Finding the pressure that gives Al2Au (antifluorite) the wanted volume per atom

The task is to find out at which pressure the volume per atom of Al2Au (antifluorite) equals 16.8 Å³, within 0.1 Å³, using calculations with r2SCAN in the unnamed plane-wave code. The available settings are 0, 2.5, 5, 7.5 and 10 GPa, and runs can only be done at these values.

At 0 GPa, the first calculation gives 18.1 Å³. So far the value is too high. Here some physics helps: pressure lowers the volume per atom. Following that, we try 2.5 GPa and get 17.7 Å³. Following a straight line through the last two runs, the target should be at about 8.1 GPa. So we try 7.5 GPa, the nearest available setting, and get 17.1 Å³. If we draw a straight line through the last two results, it hits the target at about 10.0 GPa. We run the nearest available setting, 10 GPa, and get 16.8 Å³. We have hit the target of 16.8 Å³ closely enough, so no more runs are needed. In total the search took four runs.